Problem: at which share of As replaced by Sb does the lattice parameter a of Al3GaAs3P (Pm) reach 6.669 Å, within 0.020 Å? Calculations with r2SCAN in the unnamed code answer this. Admissible settings: 0, 33.3, 66.7 and 100 %. No intermediate values can be computed.

The search begins at 100 %, where the value is 6.954 Å. The first run, made at the end of the available range, gave too high a value. This leaves the settings on one side only. Of these, 66.7 % is next, and it yields 6.809 Å.

The linear estimate from the last two runs is about 35 %. The next run is at the nearest setting, 33.3 %, and gives 6.668 Å. The tolerance is met, so no further run is needed.